The question is at which thickness of a film with (110) faces the mean nearest-neighbour distance of BaTe (rock salt) reaches 3.317 Å, within 0.007 Å. I answer it with PET-MAD-S 1.6 calculations in UPET 0.3.1. I can run the calculations at 4.9, 9.8, 14.7 and 19.7 Å and at no other settings.

I start at 9.8 Å and get 3.386 Å. That is too high, and one run does not tell me which way to go, so I make a second run at 14.7 Å. It gives 3.427 Å. The last step goes the wrong way, so I try 4.9 Å, on the other side. It gives 3.316 Å. This meets the target 3.317 Å within the tolerance, so no further runs are needed.

You can find every run from above in this table, kept in the order in which I made them.

| thickness (Å) | mean nearest-neighbour distance (Å) |
|---|---|
| 9.8 | 3.386 |
| 14.7 | 3.427 |
| 4.9 | 3.316 |